# Search over thickness of a film with (11-20) faces for a target ionisation energy of CdHClO (P6_3mc)

Which thickness of a film with (11-20) faces gives CdHClO (P6_3mc) an ionisation energy of 7.824 eV within 0.030 eV? Calculations with r2SCAN in the unnamed code answer this. Only 3.7, 5.5, 7.3 and 9.1 Å can be used as settings for the runs.

We start at 5.5 Å and obtain 7.619 eV.

The value is below the target. To see the direction of change, the next run is at 3.7 Å, which gives 7.843 eV.

The tolerance is met, and the search concludes.